The question here is which of 12 crystals that contain sulfur has a density of 4.720 g/cm³, within 0.100 g/cm³. The density is calculated one candidate at a time with PET-OMat-S in UPET. Before the search starts, the mean atomic mass of each candidate is known. The values are given below.

| candidate | mean atomic mass (u) |
|---|---|
| In2Co3S2 (R-3m) | 67.22 |
| Cd4TeSeS2 (Amm2) | 90.04 |
| ZnCd3S4 (Cm) | 66.36 |
| Sb2Te2S (C2/m) | 106.16 |
| Cd2Pb3SeS4 (R3m) | 105.36 |
| CdSnSeS (Pmm2) | 85.54 |
| ZnBeTeS (Cm) | 58.51 |
| In2TeS4 (I4/m) | 69.35 |
| Sc2Ge2Te4S (Cm) | 86.40 |
| Ba3HfSn2S9 (Cmmm) | 74.43 |
| Hg3Te2S (P3m1) | 148.17 |
| ScMn2CuS4 (P4/mmm) | 43.33 |

The choice of candidates was guided by a trend seen in earlier results for crystals that contain sulfur: those with a higher mean atomic mass mostly have a higher density.

1. Cd2Pb3SeS4 is calculated first, with a result of 6.989 g/cm³.
2. The value is too high. The next choice is therefore ZnBeTeS, which has a lower mean atomic mass of 58.51 u, and its result is 4.594 g/cm³.
3. A straight line through the two latest results points to a mean atomic mass near 60.97 u. The remaining candidate closest to this is ZnCd3S4 (66.36 u). The calculation yields 4.480 g/cm³.
4. With ZnCd3S4, the value moved away from the target instead of closer, which shows that the mean atomic mass does not decide everything. The search therefore continues. Since the result is below the target, a crystal with a higher mean atomic mass is chosen next. This is Ba3HfSn2S9, whose mean atomic mass is 74.43 u, and it gives 4.763 g/cm³.

Since this lies within the tolerance, this crystal is the one being searched for.